The goal was to identify which of 9 crystals of two elements has a longitudinal speed of sound of 7.6 km/s to within 0.1 km/s. For this purpose, the longitudinal speed of sound was calculated with revPBE in the unnamed code, one candidate after another. For each candidate, the volume per atom obtained in earlier calculations is given in the table below.

```
candidate,structure,volume per atom (Å³)
NbN,rock salt,10.9
CrN,rock salt,9.2
TaN,rock salt,10.9
HfIr3,Cu3Au type,15.8
ScIr3,Cu3Au type,15.5
TiN,rock salt,9.7
TaIr3,Cu3Au type,15.2
InN,rock salt,13.3
ZrIr3,Cu3Au type,15.9
```

For crystals of two elements, a larger volume per atom has mostly been found alongside a lower longitudinal speed of sound in earlier results, which informed the order in which candidates were examined. We began with ScIr3, for which the calculation yields 4.8 km/s. As the value lies below the target, the search continued with TaN, which has a smaller volume per atom of 10.9 Å³ and gives 5.6 km/s. The value falls short of the target, and we therefore selected CrN, whose volume per atom of 9.2 Å³ is smaller. Its calculation gives 7.7 km/s. For CrN, we obtain 7.7 km/s, which meets the target, so no further candidates were calculated beyond the three runs already made.